Which of 12 crystals of space group I-4 has an effective electron mass of 0.56 mₑ, within 0.02 mₑ? The effective electron mass is calculated for one candidate at a time, with PBEsol in the unnamed code.

Each candidate has a known minimum direct gap from earlier calculations. See the table.

| candidate | minimum direct gap (eV) |
|---|---|
| HfZn4SiO8 | 2.5 |
| SrCdSn2P4 | 0.3 |
| AlCu2BSe4 | 1.4 |
| MgCdSn2P4 | 0.9 |
| CaCdSn2P4 | 0.8 |
| NaAuRe2O8 | 1.2 |
| HfZnCu2Se4 | 1.4 |
| LiH2N | 3.5 |
| LiIn2AgSe4 | 0.8 |
| Li2GaInS4 | 2.5 |
| CdAgAuSiS4 | 0.6 |
| LiPbBO4 | 1.7 |

Earlier results for crystals of space group I-4 show that a larger minimum direct gap mostly goes with a larger effective electron mass. We use this to choose.

First candidate: AlCu2BSe4. Result: 0.13 mₑ. This is too low, so we need a larger minimum direct gap. LiH2N has 3.5 eV. Its result is 0.55 mₑ. So this is the crystal we wanted. It meets 0.56 mₑ.